**Finding the strain along [0001] under uniaxial stress that gives Nb2Si3C5 (R3m) the wanted transverse strain**

Task: find the strain along [0001] under uniaxial stress at which the transverse strain of Nb2Si3C5 (R3m) reaches −0.24 %, within 0.04 %. We answer this with PBEsol calculations in VASP 6.6.1. Only the settings -2, -1, +1 and +2 % can be used for the runs.

We start at −2 %. The result is 0.46 %. So far the result is too high. We use a known fact here: a crystal that is stretched in one direction usually shrinks across it. This points to −1 %, which gives 0.23 %. A straight line through the last two runs reaches the target at about +1.0 %. The nearest available setting is +1 %. It gives −0.22 %. This is within the tolerance, so the search ends.